### SiPbS3 (R3c): steering its band gap with the strain along [0001] under uniaxial stress

Calculations with SCAN in GPAW are used to find the strain along [0001] under uniaxial stress at which the band gap of SiPbS3 (R3c) comes to 1.651 eV, within 0.006 eV. The structures themselves come from an earlier relaxation with PBEsol. The available runs cover -2, -1, 0, +1 and +2 % and nothing in between.

The first run, at 0 %, gives 1.617 eV. The result lies below the target, and one run cannot tell whether to raise or lower the setting. A second run at +2 % probes this and gives 1.684 eV. The last two results, joined by a straight line, suggest about +1.0 %. At +1 %, the nearest setting on offer, the value is 1.650 eV. This result falls inside the tolerance, and the search stops here.